Which of the phosphorus vacancies has the wanted defect formation energy?

Which of 8 phosphorus vacancies has a defect formation energy of 3.2 eV, within 0.1 eV? We calculate the defect formation energy for one candidate at a time with PET-OMat-S+D3(BJ) in UPET 0.3.1. From earlier calculations, the maximum shift of a host atom of each candidate is already known, and the table below lists these values.

```
candidate    crystal structure                                                                                        defect  max. shift of a host atom (Å)
AlInSbP                    R3m                                                                   P vacancy, cell of 27 atoms                           0.54
Al2Ga4P3N3                P3m1                                                     P vacancy (site 3 of 3), cell of 35 atoms                           0.35
AlGa3P4                  P-43m                                                                   P vacancy, cell of 31 atoms                           0.23
Al2AsP                     R3m                                                                   P vacancy, cell of 27 atoms                           0.45
AlGa2In2P5                 R3m                                           P vacancy (next to 1 Al and 3 In), cell of 29 atoms                           0.36
InCuPI              I2_12_12_1                                                                   P vacancy, cell of 31 atoms                           1.17
Al2GaB3P3N3              P-62m                                                                   P vacancy, cell of 35 atoms                           0.17
Al2In2AsP3                  Cm  P vacancy (next to 1 Al and 3 In), +0.5% biaxial strain in the (001) plane, cell of 47 atoms                           0.33
```

Among phosphorus vacancies, a larger maximum shift of a host atom has mostly gone together with a lower defect formation energy in earlier results. This helps us decide which candidate to try. The P vacancy in InCuPI goes first, with a defect formation energy of 1.1 eV. Too low, so we move to a smaller maximum shift of a host atom and try the P vacancy in Al2AsP (0.45 Å). Its result is 4.0 eV. A straight line through the last two results puts the target at a maximum shift of a host atom of about 0.65 Å. Of the candidates left, the P vacancy in AlInSbP comes nearest (0.54 Å), and it gives 2.5 eV. No untried candidate has a maximum shift of a host atom between 0.45 Å and 0.54 Å, which is where the results so far and the search rule place the wanted crystal. The search therefore closes here, after three runs, with the P vacancy in AlInSbP's 2.5 eV as the closest result.